The candidates are 14 crystals that contain antimony. The goal is a minimum direct gap of 0.776 eV, within 0.070 eV. We calculate the minimum direct gap of one candidate after another, with LDA in GPAW. Relaxation of the structures was done earlier, with r2SCAN.

The candidates and their known mean atomic mass are listed here.

| candidate | mean atomic mass (u) |
|---|---|
| Cs2AgSbCl6 (Fm-3m) | 70.81 |
| CsRbAgSbCl6 (F-43m) | 66.07 |
| Al3Sb2As (I-4m2) | 66.56 |
| NaLi2LaSb2 (P-3m1) | 69.88 |
| NaSbO3 (Cmcm) | 38.55 |
| Al2GaInSb4 (Cm) | 90.69 |
| Al6Sb5As (Cm) | 70.47 |
| Al3SbAs2 (I-4m2) | 58.76 |
| Al2InSb2As (Cm) | 81.20 |
| BSbO4 (I-4) | 32.76 |
| B5Sb3As2 (Imm2) | 56.92 |
| Al5GaSb6 (Cm) | 77.93 |
| Mg2TaSb3O12 (Cmm2) | 43.71 |
| AlSb (wurtzite) | 74.37 |

The rule for crystals that contain antimony is simple. A higher mean atomic mass mostly comes with a smaller minimum direct gap. So mean atomic mass guides the search.

1. Start with Al3SbAs2. The result is 1.044 eV.
2. The result is above the target. We pick a crystal with a higher mean atomic mass. This is CsRbAgSbCl6, at 66.07 u. It gives 2.210 eV.
3. CsRbAgSbCl6 went the wrong way, against the rule of thumb. The mean atomic mass alone does not decide the result. We continue. Being too high, this pointed to a crystal with a higher mean atomic mass. The choice was Al2GaInSb4, with 90.69 u, and it gave 0.213 eV.
4. The last two results give a straight line. The target lies at a mean atomic mass of about 83.75 u. Of the candidates left, Al2InSb2As is closest (81.20 u). It gives 0.377 eV.
5. This is too low, so we need a lower mean atomic mass. AlSb has 74.37 u. Its result is 0.919 eV.
6. A straight line through the last two results puts the target at a mean atomic mass of about 76.17 u. Of those left, Al5GaSb6 comes nearest, with 77.93 u. It gives 0.735 eV.

So this is the crystal we wanted. It meets 0.776 eV.